## Tuning the lattice parameter a of K3Ta3B2O12 (P-62m) by share of K replaced by Rb

For K3Ta3B2O12 (P-62m), the aim is a lattice parameter a of 8.8339 Å within 0.0030 Å, reached by varying the share of K replaced by Rb. The runs use PBEsol in VASP. Calculations are available only at the settings 0, 33.3, 66.7 and 100 %.

The search begins at 0 %, where the result is 8.8126 Å.

The value from the first run, made at the end of the available range, is too low. The search accordingly moves to the settings that remain on one side, beginning with 66.7 %, which gives 8.8572 Å.

By a linear estimate through the last two points, the target lies at about 32 %. The next run therefore uses 33.3 % and gives 8.8353 Å.

This is within the tolerance, and the search ends after three runs.